### Searching crystals of space group Cm for a wanted longitudinal speed of sound

Problem: which of 13 crystals of space group Cm has a longitudinal speed of sound of 4.34 km/s, to within 0.20 km/s? We calculate the longitudinal speed of sound with MACE-MPA-0 in MACE, one candidate at a time.

Before starting, it helps to collect what earlier calculations tell us about the volume per atom of each candidate:

```
candidate     volume per atom (Å³)
Y5ScAs3Te3                   26.39
ZnCdHgTe3                    34.35
BaSrZrRuO6                   14.01
Al4In2As3N3                  17.80
Al5Ni2CuPtIr                 14.41
ZrW3Si4Ge                    14.98
Ge2Sn2Te3Se                  29.68
Si2Ge2Sn                     24.04
TaW3Si4Ge4                   14.61
Al3GaGeSb2Te                 28.59
TaNb3N4                      10.98
AlGa5As2P4                   21.70
AlGa5N6                      11.52
```

What we know from crystals of space group Cm is that a larger volume per atom tends to come with a lower longitudinal speed of sound. The choice of candidates follows from this.

Our first candidate, Al4In2As3N3, gives 5.49 km/s.

That is too high, so the next candidate has a larger volume per atom: Si2Ge2Sn, with 24.04 Å³. It gives 4.92 km/s.

A straight line through the last two results puts the target at a volume per atom of about 30.39 Å³. Of the crystals left, Ge2Sn2Te3Se comes nearest (29.68 Å³), and it gives 2.71 km/s.

From the last two results, a linear estimate gives a volume per atom of about 25.52 Å³. Among the crystals not yet calculated, Y5ScAs3Te3 is closest with 26.39 Å³. Its result is 4.59 km/s.

Drawing a straight line through the last two results, we expect the target at a volume per atom of roughly 26.83 Å³. We take Al3GaGeSb2Te (28.59 Å³) and obtain 4.37 km/s.

That makes it the crystal we set out to find.